Among 10 crystals of three elements, we look for one with a longitudinal speed of sound of 8.5 km/s, to within 0.2 km/s. Calculations use SevenNet-l3i5 in SevenNet 0.13.0, one candidate per run. The candidates and their mean nearest-neighbour distance, as found in earlier calculations, are these:

| candidate | structure | mean nearest-neighbour distance (Å) |
|---|---|---|
| Ge2OF5 | C2/m | 1.86 |
| BiSbTe3 | Cc | 2.93 |
| RbPbI3 | cubic perovskite | 3.44 |
| RuWO5 | Amm2 | 1.91 |
| Zr4NbN5 | R-3m | 2.28 |
| Al2CoAg | P4/mmm | 2.56 |
| ThPdSn | half-Heusler | 2.95 |
| Ga2SbAs | P-4m2 | 2.56 |
| NaInO | P4/mmm | 2.29 |
| TiSiO4 | F-43m | 1.66 |

For crystals of three elements, earlier results show that the longitudinal speed of sound is mostly lower where the mean nearest-neighbour distance is larger. We let this guide the search.

First up is Zr4NbN5, which gives 7.5 km/s. The result is below the target, which points to a crystal with a smaller mean nearest-neighbour distance. For RuWO5, with a mean nearest-neighbour distance of 1.91 Å, the value obtained is 6.4 km/s. The rule of thumb fails for RuWO5, whose result moved away from the target. The mean nearest-neighbour distance alone does not settle it, so we keep going. Because the result is too low, TiSiO4 is calculated next. Its mean nearest-neighbour distance of 1.66 Å is smaller, and it yields 8.6 km/s. This crystal meets the target, and the search ends after three runs.